Sought among 9 crystals that contain vanadium: a maximum zone-centre phonon frequency without LO shift of 709 cm⁻¹, within 20 cm⁻¹. Candidates are calculated one at a time with PBEsol in GPAW 26.7.0.

Candidates and their known mean atomic mass:

```json
[
  {"candidate": "VGaC2 (R3m)", "mean atomic mass (u)": 36},
  {"candidate": "VH2 (fluorite)", "mean atomic mass (u)": 18},
  {"candidate": "V2C (CdI2 type)", "mean atomic mass (u)": 38},
  {"candidate": "VMo7 (P4/mmm)", "mean atomic mass (u)": 90},
  {"candidate": "VAlCo2 (Heusler)", "mean atomic mass (u)": 49},
  {"candidate": "Zr2VN3 (I4/mmm)", "mean atomic mass (u)": 46},
  {"candidate": "TiVSi (half-Heusler)", "mean atomic mass (u)": 42},
  {"candidate": "VSiC2 (P3m1)", "mean atomic mass (u)": 26},
  {"candidate": "Rb2VF6 (Fm-3m)", "mean atomic mass (u)": 37}
]
```

In earlier results for crystals that contain vanadium, mean atomic masses and maximum zone-centre phonon frequencies without LO shift mostly move in opposite directions: a higher mean atomic mass usually means a lower maximum zone-centre phonon frequency without LO shift. This guides the choice. The first candidate, VAlCo2, gives 363 cm⁻¹. Below the target, so a lower mean atomic mass is tried next. VGaC2, at 36 u, gives 802 cm⁻¹. A straight line through the last two results gives a mean atomic mass of about 39 u. The nearest candidate left, V2C with 38 u, gives 698 cm⁻¹. Match found after three runs: this crystal meets 709 cm⁻¹ within tolerance.